Among 9 films that contain cadmium, we look for one with an electron affinity of 5.074 eV, to within 0.060 eV. Each candidate is calculated in turn with RPBE, using GPAW 26.7.0. Before these calculations, the structures had been relaxed with a different method, PBEsol. The table below gives the band gap of the candidates, as found in earlier calculations.

| candidate | crystal structure | film | band gap (eV) |
|---|---|---|---|
| MgCdSe2(110) | I-42d | 10.6 Å | 2.1 |
| Zn4CdSe4S(100) | Imm2 | 6.0 Å | 2.1 |
| Cd4HgTe5(100) | I-4 | 15.4 Å | 0.8 |
| MgCd2O3(11-20) | P3m1 | 3.4 Å | 1.8 |
| CdSe(11-20) | wurtzite | 10.8 Å | 1.6 |
| CdO(110) | zinc blende | 10.8 Å | 0.5 |
| CdZnS2(11-20) | P3m1 | 3.9 Å | 3.0 |
| ZnCdTe2(11-20) | R3m | 4.4 Å | 2.5 |
| ZnCd2Te3(110) | Cmc2_1 | 4.4 Å | 2.8 |

Earlier results for films that contain cadmium show that those with a larger band gap mostly have a smaller electron affinity, and this guides the choice.

First we calculate Cd4HgTe5(100) and obtain 4.031 eV. Too low. The next candidate, CdO(110), has a smaller band gap of 0.5 eV and gives 5.052 eV. With this crystal the target of 5.074 eV is met, and the search ends after two runs.